Our target is a lattice parameter a of 2.8860 Å for NbMoN2 (P-6m2), within 0.0020 Å. We vary the pressure and calculate each setting with PBEsol in VASP 6.6.1. At present the workflow accepts just the settings 0, 2.5, 5, 7.5 and 10 GPa.

Our first run uses 0 GPa and returns 2.8946 Å. The result so far is too high. Since pressure usually shortens the lattice parameters, the search moves to 5 GPa, which gives 2.8790 Å. A straight line through the last two runs reaches the target at about 2.8 GPa. The nearest available setting is 2.5 GPa, and it gives 2.8867 Å. The value is close enough to 2.8860 Å, so no further runs follow.